We search 11 crystals of three elements for one with a mean nearest-neighbour distance of 3.0811 Å, within 0.0500 Å. Each candidate is calculated separately with PBEsol in GPAW 26.7.0.

For all candidates, the mean atomic mass is known in advance:

| candidate | structure | mean atomic mass (u) |
|---|---|---|
| Si6Ge3C | Cm | 39.84 |
| ZrSiO4 | P6_3mc | 30.55 |
| MgPbP2 | I-42d | 73.36 |
| InBiTe | P3m1 | 150.47 |
| SrCaO4 | I422 | 31.95 |
| Sr4IBr7 | Cm | 86.39 |
| KHS | P2_1/m | 24.06 |
| TiSi3C4 | P-4m2 | 22.52 |
| K4BeP2 | R-3m | 32.48 |
| LiGaGe | P6_3mc | 49.76 |
| ZrHfSe4 | R-3m | 97.60 |

We use a trend from earlier results for crystals of three elements: where the mean atomic mass is higher, the mean nearest-neighbour distance is mostly larger.

1. First candidate: Si6Ge3C, with 2.1996 Å.
2. This is too low, so we pick a crystal with a higher mean atomic mass: ZrHfSe4, at 97.60 u. It gives 2.6622 Å.
3. A line through the last two points suggests a mean atomic mass of roughly 149.90 u. Among those left, InBiTe is closest at 150.47 u and gives 3.0605 Å.

The result meets the target of 3.0811 Å, so this is our crystal.